The task is to find the strain along [0001] under uniaxial stress at which the volume per atom of Sn3Te2Se (P-3m1) reaches 29.22 Å³, to within 0.01 Å³. Calculations with WC in GPAW 26.7.0 are used to answer it. Only the settings -1, -0.5, 0, +0.5 and +1 % are available for calculation.

A first calculation at +0.5 % yields 29.35 Å³. The value so far is too high. Since stretching a crystal usually gives it more volume, the next setting is −0.5 %, on the side this indicates. It gives 29.25 Å³. A straight line through the last two runs reaches the target at about −0.80 %. The nearest available setting is −1 %, which gives 29.20 Å³. No setting meets the tolerance. The target of 29.22 Å³ lies between the results for −1 % and −0.5 %, which are neighbouring settings, but neither is close enough. The nearer is −1 %, at 29.20 Å³. A straight line between the two results reaches the target at about −0.80 %.